Which share of Zn replaced by Mg gives Zn2Ag (P6_3/mmc) a volume per atom of 15.1 Å³, within 0.3 Å³? We address this with r2SCAN calculations in VASP. Calculations are available only at 0, 25, 50, 75 and 100 %.

We begin with 100 %, which gives 20.2 Å³.

A value that is too high results from the first, extreme setting. Only the settings on one side stay in play. 75 % follows and gives 18.9 Å³.

Fitting a straight line to the last two points gives roughly 2 %. The nearest setting we can use is 0 %. It returns 15.0 Å³.

With this result inside the tolerance, the search stops.